Effective hole mass of crystals that contain indium: search for a set value

Question: which of the 8 crystals that contain indium has an effective hole mass of 0.64 mₑ, within 0.02 mₑ? The effective hole mass is calculated with PW91 in SIESTA, one candidate at a time. The geometries used here come from a relaxation with PBEsol.

For each candidate, the minimum direct gap is already available from earlier calculations:

```
candidate          minimum direct gap (eV)
Ga2InN3 (P3m1)                       0.420
Al2GaInS6 (R3)                       1.830
Sc2AlInN4 (R3m)                      1.616
Sc2GaInO6 (P-3m1)                    2.215
Lu3InN4 (C2/m)                       1.345
Al2GaIn2As5 (Cm)                     0.698
Cs2LiInCl4 (P4mm)                    3.385
ScZnInO4 (R3m)                       2.001
```

The choice is guided by earlier results for crystals that contain indium, in which those with a larger minimum direct gap mostly also have a larger effective hole mass.

1. First candidate: ScZnInO4, with an effective hole mass of 0.85 mₑ.
2. Since the last result is too high, the next candidate has a smaller minimum direct gap: Al2GaInS6, at 1.830 eV, giving 0.65 mₑ.

The result matches the target 0.64 mₑ, so this is the crystal looked for. The search stops after two runs.